### Search over biaxial strain in the (11-20) plane for a target volume per atom in LaAlO3 (R-3c)

We asked at which biaxial strain in the (11-20) plane the volume per atom of LaAlO3 (R-3c) reaches 11.136 Å³, to within 0.020 Å³, and answered this with CHGNet 0.3.0+D3(BJ) calculations in the chgnet package. Only the settings 0, +1, +2 and +3 % are accessible in these calculations.

The first run, at 0 %, gives 10.880 Å³. Our value is too low. We know that stretching a crystal usually gives it more volume, so the next setting to try is +1 %, and it yields 11.012 Å³. The linear estimate based on the last two runs is about +1.9 %. At +2 %, the nearest setting available, the result is 11.146 Å³. That result lies within the tolerance, so the search stops after three runs.